The task: find the uniaxial strain along z at which BaAg2GeS4 (I-42m) has a width of the top valence band of 1.35 eV, within 0.01 eV. We use PBEsol in the unnamed code for each run. Keep the available settings in mind. They are 0, +0.75, +1.5 and +3 %, and nothing in between.

The first run, at 0 %, gives 1.42 eV. Since the first setting was at the end of the list and gave a value that is too high, the remaining settings all lie on one side. We take +0.75 %. The result is 1.38 eV. A straight line through the last two runs reaches the target at about +1.31 %. The nearest available setting is +1.5 %. It gives 1.35 eV. Good, that is within the tolerance. No more runs are needed.